This memo describes a search for the biaxial strain in the (100) plane at which Ga2Rh5As (Pbam) has a mean nearest-neighbour distance of 2.4754 Å, with a tolerance of 0.0009 Å. The calculations use MACE-MPA-0 in MACE 0.3.16. Calculations are available only at the following settings: 0, +0.5, +1 and +1.5 %.

An initial run is made at 0 % and gives 2.4730 Å. The value so far is too low. Since stretching a crystal usually moves its atoms apart, the next run uses +0.5 %, which gives 2.4774 Å. No setting is found. The target of 2.4754 Å falls between the results of 0 % and +0.5 %, which are adjacent settings, and neither is within the tolerance. The result for +0.5 %, 2.4774 Å, is the closer of the two. Linear interpolation gives about +0.27 % as the setting that would meet the target.